Candidate by candidate, PBEsol calculations in VASP test 10 crystals that contain tin for a mean nearest-neighbour distance within 0.03 Å of 2.07 Å.

The mean atomic mass of every candidate is already known, as the table below lists.

```
candidate   structure  mean atomic mass (u)
Si5GeSn2C2         Cm                 47.45
AgSn        NiAs type                113.29
TiMoSnC          Pmm2                 68.63
Pr2MgSnO6      P4/mmm                 52.08
Ti4GaSn         P-6m2                 63.32
Ba2FeSnO6       Fm-3m                 54.52
CsLuSn2O6       I-42m                 64.13
Mg2CdSnSe4     P4/mmm                 74.45
SiSn5N8            Pm                 52.41
Sn4TeSeS6         R3m                 72.81
```

Earlier data on crystals that contain tin suggest that the mean atomic mass and the mean nearest-neighbour distance rise together: a higher mean atomic mass mostly comes with a larger mean nearest-neighbour distance. The choice of candidates follows this.

1. The search starts with Ti4GaSn. Its mean nearest-neighbour distance is 2.67 Å.
2. Too high. We turn to Si5GeSn2C2, whose mean atomic mass is lower at 47.45 u, and obtain 2.09 Å.

That matches the target of 2.07 Å, and the search ends after two runs.